## Volume per atom and the pressure of Ti (bcc)

At which volume per atom does the pressure of Ti (bcc) reach 8.4 GPa, within 0.9 GPa? This is answered by calculations with RPBE in VASP 6.6.1. Only the settings 16.502, 17.153, 17.676, 17.868 and 20.012 Å³ can be computed.

The search starts at 20.012 Å³. The result there is −9.3 GPa. So far the value is too low. It is known that a smaller volume means a higher pressure. The search therefore moves to 17.868 Å³, with the result −0.3 GPa. A straight line through the last two runs reaches the target at about 15.80 Å³. The nearest available setting is 16.502 Å³, which gives 8.3 GPa. This meets the target of 8.4 GPa within the tolerance. The search is complete.

The following table gives the runs in the sequence in which they were carried out.

| volume per atom (Å³) | pressure (GPa) |
|---|---|
| 20.012 | −9.3 |
| 17.868 | −0.3 |
| 16.502 | 8.3 |